In this part we want to find which of 8 tellurium vacancies in crystals that contain sulfur has a defect formation energy of 2.02 eV, within 0.03 eV. The defect formation energy is calculated for one candidate at a time with MACE-MPA-0+D3(BJ) in MACE 0.3.16.

We start from the maximum shifts of a host atom of the candidates, which were calculated before:

```
candidate     crystal structure                                               defect  max. shift of a host atom (Å)
Zn2TeS                      R3m                         Te vacancy, cell of 27 atoms                            0.8
Sb4Te3S3                     P1           Te vacancy (site 3 of 3), cell of 39 atoms                            0.4
WMo3Te2Se3S3                 Pm  Te vacancy (next to 1 Mo and 2 W), cell of 23 atoms                            0.2
Zn6Te2Se3S                 P3m1           Te vacancy (site 2 of 2), cell of 35 atoms                            0.8
Mo2TeSeS2                  P3m1                         Te vacancy, cell of 23 atoms                            0.0
Cd5Te2SeS2                  R3m           Te vacancy (site 1 of 2), cell of 29 atoms                            0.7
Mo2Te2SeS                  P3m1           Te vacancy (site 2 of 2), cell of 23 atoms                            0.1
Mo4Te2Se3S3                  Pm           Te vacancy (site 1 of 2), cell of 23 atoms                            0.1
```

To pick candidates, we used a trend from earlier results for tellurium vacancies in crystals that contain sulfur. There, a larger maximum shift of a host atom mostly comes with a higher defect formation energy.

The first candidate is the Te vacancy in Zn2TeS, and its defect formation energy comes out as 2.26 eV. This is too high, so next we tried a crystal with a smaller maximum shift of a host atom: the Te vacancy in Cd5Te2SeS2, whose maximum shift of a host atom is 0.7 Å. It gives 2.02 eV. This matches 2.02 eV within the tolerance, so the search is over.